Locating a crystal with a chosen density among crystals of space group Fm-3m that contain hydrogen

The question is which of 10 crystals of space group Fm-3m that contain hydrogen has a density of 2.18 g/cm³, within 0.20 g/cm³. We calculate the density for one candidate at a time, with PBE in the unnamed code.

The table below lists the mean atomic mass of each candidate, which is already known.

```
candidate  mean atomic mass (u)
Na3H8                         7
TiIn2H6                      32
HgH3                         51
Mg2ZrH6                      16
MoH6                         15
ZnBH6                        10
CaHfH6                       28
Zn3H                         49
Ga2H3                        28
Ga2SnH6                      29
```

Among crystals of space group Fm-3m that contain hydrogen, a higher mean atomic mass mostly goes with a higher density, as earlier results show. We use this to choose which candidate to calculate.

The first calculation, for TiIn2H6, gives 5.08 g/cm³. That is too high, so a crystal with a lower mean atomic mass is next: ZnBH6, with a mean atomic mass of 10 u. It gives 2.21 g/cm³. This crystal is therefore the one we were looking for, and the search ends after two runs.